Finding the pressure at which LiCuS (half-Heusler) has the required mean nearest-neighbour distance

For LiCuS (half-Heusler), the pressure that gives a mean nearest-neighbour distance of 2.309 Å, within 0.005 Å, is sought here with r2SCAN+D3(BJ) in the unnamed plane-wave code. The accessible settings are limited to 0, 4, 8 and 12 GPa, and no intermediate values can be run.

Starting at 0 GPa, the result is 2.373 Å. It is known that pressure usually brings the atoms closer together. With the current value too high, the search moves to 8 GPa, and the run returns 2.307 Å.

That result lies within the tolerance, so the search stops here after two runs. By interpolation, the setting for exactly 2.309 Å is about 7.76 GPa.